The question was at which strain along [010] under uniaxial stress the uniaxial stress of TaNbAsP (Pmm2) would reach −1.38 GPa, within 0.30 GPa, and we answered it with PET-OMAD-S calculations in UPET. Only the settings -1.6, -0.8, +0.8 and +1.6 % are admissible for the calculations.

Our first try was at −1.6 %, which came out at −2.89 GPa.

At this point the value was too low. We knew that more stretching needs more tensile stress, so we moved to +0.8 %, which gave 1.38 GPa.

From the last two runs, a linear estimate gave about −0.75 %. We could not run exactly there, so we took −0.8 % and got −1.45 GPa.

So we had hit the target within the tolerance and stopped.

All of the runs from above are collected in the table below, first to last.

| strain (%) | uniaxial stress (GPa) |
|---|---|
| −1.6 | −2.89 |
| 0.8 | 1.38 |
| −0.8 | −1.45 |